This search goes through 13 crystals of space group I-4 to find one with a band gap of 1.71 eV, within 0.10 eV. The band gap is calculated with r2SCAN in VASP 6.6.1, one candidate at a time.

Since the mean nearest-neighbour distance of each candidate was calculated earlier, we can list it right away:

```
candidate    mean nearest-neighbour distance (Å)
Li2GaInS4                                   2.34
Zn4SiGeO8                                   1.77
Cu2HgSnSe4                                  2.47
Na2AlBS4                                    2.19
GaIn4P5                                     2.46
ZnAl2S4                                     2.27
Ga4SiGeSe2                                  2.43
AlGaInBiSb4                                 2.76
Zn4HgTe5                                    2.67
Li2ZnSnS4                                   2.37
ZnCuAgSnSe4                                 2.48
CaMgInAgSe4                                 2.62
InAgAuBSe4                                  2.29
```

Here a trend helps: among crystals of space group I-4, a larger mean nearest-neighbour distance mostly goes with a smaller band gap, according to earlier results. This guides which candidate to try next.

We begin with ZnAl2S4. Its calculated band gap is 3.68 eV. That is too high, so next is a crystal with a larger mean nearest-neighbour distance: CaMgInAgSe4, at 2.62 Å. It gives 1.72 eV. This crystal matches the target, which ends the search after two runs.